MoSiC2 (P3m1): the pressure is sought at which the density equals 5.729 g/cm³ within 0.020 g/cm³. Runs use PET-MAD-S 1.6 in UPET. The available settings are limited to 0, 4, 8, 12 and 16 GPa.

First run, at 0 GPa: 5.358 g/cm³. The result so far is too low, and pressure raises the density. This points to 8 GPa, which gives 5.549 g/cm³. A straight line through the last two runs reaches the target at about 15.5 GPa. The nearest available setting, 16 GPa, gives 5.721 g/cm³. The result lies within tolerance. Total: three runs.